The search covers 14 films that contain phosphorus. The goal is an electron affinity of 5.099 eV, within 0.100 eV. Each candidate is calculated in turn with r2SCAN in GPAW. The structures were relaxed with PBEsol before these calculations.

The candidates and their band gaps from earlier calculations are listed in the table.

| candidate | crystal structure | film | band gap (eV) |
|---|---|---|---|
| RbBa2PCl2(11-20) | P-6m2 | 8.9 Å | 1.3 |
| AlGaPN(11-20) | P3m1 | 6.9 Å | 2.0 |
| Al3As2P(11-20) | P3m1 | 7.9 Å | 1.5 |
| YInP2(110) | – | 8 Å, Y at the surface | 0.8 |
| Al2GaAs2P(11-20) | P3m1 | 5.9 Å | 0.6 |
| Ga3As2P(100) | Imm2 | 7.9 Å | 1.3 |
| GaInP2(11-20) | P3m1 | 4.0 Å | 2.2 |
| AlGa2AsP2(100) | I-4m2 | 3.9 Å | 2.1 |
| GaIn2P3(100) | I-4m2 | 6.1 Å | 0.6 |
| AlGaSbP(11-20) | P3m1 | 6.1 Å | 0.6 |
| SrCaPBr(110) | P4/mmm | 6.1 Å | 1.3 |
| AlP(110) | zinc blende | 5.8 Å | 0.6 |
| AlGa2P3(100) | I-4m2 | 7.7 Å | 1.6 |
| Ga3AsP2(11-20) | P3m1 | 7.8 Å | 1.4 |

For films that contain phosphorus, earlier results link band gap and electron affinity. A larger band gap usually comes with a smaller electron affinity. The next candidate is chosen on this basis.

SrCaPBr(110) goes first and gives 2.348 eV. The value is too low. So the next pick is Al2GaAs2P(11-20), whose band gap is smaller, at 0.6 eV. It gives 5.021 eV. This crystal matches the target. The search ends after two runs.